At which biaxial strain in the (001) plane does the minimum direct gap of TaTlCu2S4 (Ama2) reach 1.537 eV, within 0.020 eV? PBEsol calculations in VASP 6.6.1 answer this. The entries for this crystal cover -2.4, -1.2, 0, +1.2 and +2.4 % and no other settings.

The search begins at 0 % with a result of 1.640 eV. This is too high, and one run does not show which way to go, so a second run is made at +2.4 %. It gives 1.771 eV. Drawing a straight line through the last two runs puts the target near -1.9 %. The closest available setting is -2.4 %, which gives 1.399 eV.

Runs at -2.4 % and 0 % bracket the target. A run at -1.2 % gives 1.527 eV. This satisfies the tolerance. No more settings are tried. Interpolating between runs gives about -1.09 % for exactly 1.537 eV.

The table below gives every run in the order it was made.

| strain (%) | minimum direct gap (eV) |
|---|---|
| 0 | 1.640 |
| 2.4 | 1.771 |
| -2.4 | 1.399 |
| -1.2 | 1.527 |